Identification of a crystal with a specified band gap among crystals of two elements

Among 9 crystals of two elements, a crystal with a band gap of 3.269 eV (tolerance 0.100 eV) was sought. Each candidate was calculated in turn with PBEsol+D3(BJ)-ATM in the unnamed code. The candidates and their known mean atomic mass were as follows.

| candidate | structure | mean atomic mass (u) |
|---|---|---|
| MgS | rock salt | 28.18 |
| HgTe | zinc blende | 164.09 |
| RhRu | P4/mmm | 101.99 |
| TaSe2 | P6_3/mmc | 112.96 |
| SiGe3 | R3m | 61.49 |
| AlN | zinc blende | 20.49 |
| MgF2 | rutile | 20.77 |
| MgBr2 | rutile | 61.37 |
| TaS2 | rutile | 81.69 |

Earlier results for crystals of two elements showed that those with a higher mean atomic mass mostly had a smaller band gap. This trend was used to choose the next candidate. The search started with TaSe2, which gave 0.000 eV. To bring the value up, a lower mean atomic mass was needed. MgBr2, at 61.37 u, was calculated and returned 3.226 eV. The requirement was met, and no further crystals were examined.